# On the ionisation energy of films with (001) faces that contain silicon and the choice of a crystal with a set value

The question is which of 8 films with (001) faces that contain silicon has an ionisation energy of 5.51 eV, within 0.09 eV. The ionisation energy is calculated with r2SCAN in GPAW 26.7.0, one candidate at a time.

The table below lists the candidates together with their band gap, taken from earlier calculations.

```
candidate,crystal structure,film,band gap (eV)
Si3Sn(001),Cmcm,"4.0 Å, H-capped",2.303
SiGeO4(001),P2/c,9.3 Å,4.148
SiO2(001),C2/c,10.3 Å,2.702
SiSn(001),Pmma,"12.2 Å, H-capped",0.559
Al2Si2O7(001),C2/c,13.2 Å,5.507
AlSiP3(001),Pnma,6.1 Å,1.422
SiGe2(001),C2/c,"9.7 Å, H-capped",1.226
Si(001),diamond,"5.4 Å, H-capped",2.260
```

For films with (001) faces that contain silicon, earlier calculations indicate that the ionisation energy is mostly higher where the band gap is larger. The search made use of this.

For AlSiP3(001), the first crystal calculated, the ionisation energy is 5.33 eV. The value being too low, the search turns to Si(001), which has a larger band gap (2.260 eV). Its calculated value is 5.54 eV. Its result meets the target of 5.51 eV within the tolerance, which identifies it as the crystal sought.